We look for the biaxial strain in the (001) plane that gives Zr3HfO8 (P-4m2) a density of 7.2 g/cm³, to within 0.1 g/cm³, using PET-OMat-S in UPET 0.3.1. We can run the calculations only at -1.5, 0, +1.5 and +3 %.

Starting point 0 %. Result: 7.0 g/cm³.

The value so far is too low. Since stretching a crystal usually lowers its density, the next run moves to -1.5 %, which gives 7.2 g/cm³. That is within the tolerance. The search takes two runs in total.